Calculations with r2SCAN in VASP 6.6.1 were used to establish the biaxial strain in the (001) plane at which Al2Ga3InN6 (Cm) attained a density of 5.46 g/cm³, with a tolerance of 0.01 g/cm³. The grid of settings comprised -1, 0, +1 and +2 % only.

The initial setting was +2 %, giving 5.31 g/cm³. Because stretching a crystal usually lowers its density, and the result up to that point was too low, 0 % was chosen next. It gave 5.46 g/cm³. The value was within the tolerance, and the search was complete after two runs.